Our goal was a mean nearest-neighbour distance of 2.144 Å, within 0.002 Å, for Sr2HfRuO6 (I4/m). The question was which biaxial strain in the (100) plane gave this, and we found out by calculation with PBE in VASP 6.6.1. We restricted ourselves to -2, -1, 0, +1 and +2 %, because no calculations could be carried out at any other setting.

Our first run was at −2 %. It gave 2.112 Å. At this point the value was too low. We knew that stretching a crystal usually moves its atoms apart, so we chose 0 % as the next setting, on the side that this pointed to. It gave 2.138 Å. The direction was right and the step too small. A run further on, at +1 %, gave 2.144 Å. Since this was close enough to the target of 2.144 Å, no further runs were needed.

The table below lists all the runs described above, in the order in which they were made.

| strain (%) | mean nearest-neighbour distance (Å) |
|---|---|
| −2 | 2.112 |
| 0 | 2.138 |
| 1 | 2.144 |